We require the pressure that brings the lattice parameter b of MnPd (C2/m) to 2.8541 Å (tolerance 0.0050 Å). Runs were made with VASP at the PBEsol level. Runs are limited to 0, 3, 6 and 12 GPa, and no intermediate settings are available.

The initial run was made at 3 GPa and gave 2.8758 Å. The result stands too high, and pressure usually shortens the lattice parameters. On that basis 12 GPa is chosen next and gives 2.8034 Å.

The last two runs, joined by a straight line, point to about 5.7 GPa. The run at 6 GPa, the nearest available, gives 2.8518 Å. That lies within tolerance, and no further runs are needed.